**A crystal with a wanted Debye temperature among crystals of space group C2/m**

Problem: which of 13 crystals of space group C2/m has a Debye temperature of 381.09 K, within 20.00 K? The Debye temperature is calculated for one candidate at a time with MACE-MPA-0 in MACE 0.3.16. For every candidate, the mean atomic mass is known in advance:

| candidate | mean atomic mass (u) |
|---|---|
| TaAsP | 96 |
| Zr2HfWS8 | 67 |
| InCu7O4 | 52 |
| ZrTi2MoSi4 | 49 |
| Ni12Pd2Pt | 74 |
| Y3Sc2GaN6 | 43 |
| CdPb4Te5 | 158 |
| AlGa2Au3O6 | 71 |
| Al5Ni | 32 |
| Pb5SeS4 | 124 |
| KHf2TiO6 | 54 |
| ScAlIn2N4 | 45 |
| Zn3CoF8 | 34 |

Here we rely on earlier results for crystals of space group C2/m, in which a higher mean atomic mass mostly goes together with a lower Debye temperature.

1. Starting with InCu7O4, the calculation gives a Debye temperature of 161.17 K.
2. Too low, then. Next is Al5Ni, whose mean atomic mass of 32 u is lower, and it yields 369.27 K.

Since this crystal meets the target, the search is complete after two runs.